From a pool of 14 crystals that contain copper, one candidate at a time is calculated with PBEsol in CP2K 2026.2, with the goal of finding a maximum atomic spin moment of 2.18 μB to within 0.20 μB. All structures had been optimised with PBE before the present calculations. The density of states near the Fermi level of each candidate, known from earlier calculations, is listed below.

```
candidate   structure  DOS within 0.2 eV of the Fermi level (states/eV per atom)
CoCuC2           Amm2                                                      0.710
MnCu2SnTe4      I-42m                                                      0.258
MnCuTe2          R-3m                                                      0.323
CoCuPt2         P-6m2                                                      1.007
CoCuRu2         P-6m2                                                      0.932
ScCo2CuS4      P4/mmm                                                      0.728
MnCu2SnSe4      I-42m                                                      0.178
ZnCuSn2O4        P4mm                                                      0.417
MnCuSe2          R-3m                                                      0.262
CoCuPt           I4mm                                                      0.875
MnCuS2           R-3m                                                      0.270
La2CuRuSb4      P-4m2                                                      0.736
ScFe2CuS4      P4/mmm                                                      0.582
Al3Co2Cu3       P-6m2                                                      0.666
```

The choice of candidates is guided by the observation, from earlier results for crystals that contain copper, that a higher density of states near the Fermi level tends to coincide with a smaller maximum atomic spin moment. The first candidate, MnCuS2, gives a maximum atomic spin moment of 4.29 μB. The result is above the target, so ScFe2CuS4, with a higher density of states near the Fermi level of 0.582 states/eV per atom, is calculated next and gives 2.26 μB. Agreement with 2.18 μB is achieved within the tolerance, identifying this crystal as the one sought.